We want to find the strain along [0001] under uniaxial stress at which NbMoN2 (P-6m2) has a density of 8.70 g/cm³, with a tolerance of 0.01 g/cm³. To do this, we run PBE calculations in VASP 6.6.1 at several settings. The calculations can only be run at the following settings: -1.6, -0.8, 0, +0.8 and +1.6 %.

At 0 %, the starting point, the calculation yields 8.63 g/cm³. The result so far is too low. Since stretching a crystal usually lowers its density, the next setting should lie on the side that corrects this, so we ran −1.6 %, which gave 8.71 g/cm³.

That is close enough to the target of 8.70 g/cm³, and no further runs were needed. In total the search took two runs. To reach 8.70 g/cm³ exactly, one would need about −1.400 %, as interpolation between the runs shows.